Mean nearest-neighbour distance of Si (diamond) as a function of strain along [111] under uniaxial stress

At which strain along [111] under uniaxial stress does the mean nearest-neighbour distance of Si (diamond) reach 2.364 Å, within 0.002 Å? CHGNet 0.3.0 calculations in the chgnet package answer this. The entries for this crystal cover -3, -2, -1 and 0 % and no other settings.

Starting at -3 %, the run gives 2.324 Å. The current result is too low, and stretching a crystal usually moves its atoms apart. The search therefore moves to -1 %. This gives 2.351 Å. By linear estimate from the last two runs, the target lies near 0.0 %. The run at 0 %, the closest setting available, gives 2.365 Å. The result lies within the tolerance, and the search stops here.